This section seeks, among 11 crystals that contain tin, a crystal whose maximum zone-centre phonon frequency without LO shift equals 269.5 cm⁻¹ to within 20.0 cm⁻¹, with each candidate calculated in turn using PBEsol as implemented in VASP. Earlier calculations have already provided the volume per atom for every candidate, and these values are collected below.

```json
[
  {"candidate": "Ca6GeSnO2 (P4/mmm)", "volume per atom (Å³)": 21.1},
  {"candidate": "SiSn6O8 (F-43m)", "volume per atom (Å³)": 18.1},
  {"candidate": "Sn2SN2 (Immm)", "volume per atom (Å³)": 16.8},
  {"candidate": "Mg4ZrSnO8 (P2/m)", "volume per atom (Å³)": 11.3},
  {"candidate": "Co2NiSn (P4/mmm)", "volume per atom (Å³)": 12.4},
  {"candidate": "FeOs2Sn (Heusler)", "volume per atom (Å³)": 14.8},
  {"candidate": "SnPb4Te5 (I4/mmm)", "volume per atom (Å³)": 33.0},
  {"candidate": "Cd3SnTe4 (Pm-3m)", "volume per atom (Å³)": 27.9},
  {"candidate": "CdSnTeSe (P4/mmm)", "volume per atom (Å³)": 26.6},
  {"candidate": "GeSnS2 (Pm)", "volume per atom (Å³)": 21.2},
  {"candidate": "CdSnPb2Se4 (R3m)", "volume per atom (Å³)": 26.3}
]
```

Among crystals that contain tin, a larger volume per atom has mostly gone together with a lower maximum zone-centre phonon frequency without LO shift in earlier results, which provides a guide for the search.

For the first candidate, CdSnTeSe, the result is 141.0 cm⁻¹. With the value too low, the next choice is GeSnS2, which has a smaller volume per atom of 21.2 Å³ and gives 268.2 cm⁻¹. This crystal thus meets the target of 269.5 cm⁻¹, which concludes the search.